Question: at what pressure does the mean nearest-neighbour distance of Ni5AuSn6 (R-3) reach 2.46 Å, within 0.01 Å? I answered this with LDA calculations in SIESTA 5.4.2. The setting can only take the values 0, 4, 8 and 12 GPa.

At 0 GPa the result is 2.52 Å.

The last value is too high, and pressure usually brings the atoms closer together. The next setting is therefore 8 GPa, with a result of 2.48 Å.

A straight line through the last two runs hits the target at about 12.0 GPa. The nearest available setting is 12 GPa, which gives 2.46 Å.

That is within the tolerance of the target, so the search stops here after three runs.